# Tuning the volume per atom of NiSi3P4 (I-42m) by pressure

At which pressure does the volume per atom of NiSi3P4 (I-42m) come to 16.77 Å³, within 0.04 Å³? Calculations with PBE in CP2K answer this. Runs are available only at the following settings: 0, 2, 4 and 6 GPa.

The search starts at 0 GPa, which gives 17.70 Å³. Going to 4 GPa is the natural next step, because the value is too high and pressure lowers the volume per atom. The run at 4 GPa gives 17.07 Å³. The last two runs, joined by a straight line, give an estimate of about 5.9 GPa. The next run therefore goes to 6 GPa, the nearest available setting, giving 16.80 Å³. This is close enough to 16.77 Å³, so no further runs are needed.